Search over biaxial strain in the (001) plane for YPtSb (half-Heusler), target minimum direct gap 0.145 eV within 0.010 eV, using r2SCAN+SOC in the unnamed code. Settings other than -2, -1, 0 and +1 % cannot be run.

Beginning at -2 %: 0.362 eV.

Value too high at the extreme setting of the first run. That leaves settings on one side only. Next: -1 %, giving 0.327 eV.

The step went the right way but not far enough. 0 % gives 0.271 eV.

Still short of the target. Continuing to +1 % gives 0.146 eV.

This lies within tolerance. No further runs are needed.